Searching over the number of layers for a target minimum direct gap in GeO (P4/nmm)

In this example we ask at which number of layers the minimum direct gap of GeO (P4/nmm) reaches 1.67 eV, within 0.03 eV. We answer the question with calculations using r2SCAN+rVV10 in VASP. The calculations can be carried out only at the following settings: 1, 2, 3 and 5 layers.

We begin at 5 layers and obtain 1.60 eV. With the first run at an end of the range and its result too low, the remaining candidates lie on one side. 3 layers is run next and gives 1.67 eV. The result, 1.67 eV at 3 layers, is close enough to 1.67 eV, and the search ends here after two runs.